# Matching a required formation energy within a set of crystals that contain tantalum

The task is to find which of 11 crystals that contain tantalum has a formation energy of −0.208 eV/atom, within 0.030 eV/atom. The formation energy is calculated for one candidate at a time with PET-OMat-S in UPET. Earlier calculations give the mean nearest-neighbour distance of each candidate, listed below.

```
candidate         mean nearest-neighbour distance (Å)
Na2TaNbN4 (C2/m)                                2.220
TiTaGe2 (Pmmm)                                  2.787
TaWMo (I4mm)                                    2.759
TaNb5N6 (P-6m2)                                 2.224
Ta3Sn (Pm-3n)                                   2.740
TaMoCN (Pmm2)                                   2.213
Ti5TaC6 (C2/m)                                  2.170
Ta3Nb2C5 (C2/m)                                 2.228
TaMnB4 (Pmmm)                                   1.937
TaVRh2 (P4/mmm)                                 2.679
TaNb2W3 (C2/m)                                  2.766
```

Earlier results for crystals that contain tantalum show that those with a larger mean nearest-neighbour distance mostly have a higher formation energy. The search uses this to choose the next candidate.

Calculation of Na2TaNbN4 comes first and gives −0.868 eV/atom.

Since the value is below the target, a crystal with a larger mean nearest-neighbour distance is chosen next. This is TiTaGe2, at 2.787 Å, and it gives −0.189 eV/atom.

With this value inside the tolerance, the crystal is the one sought, and the workflow finishes after two runs.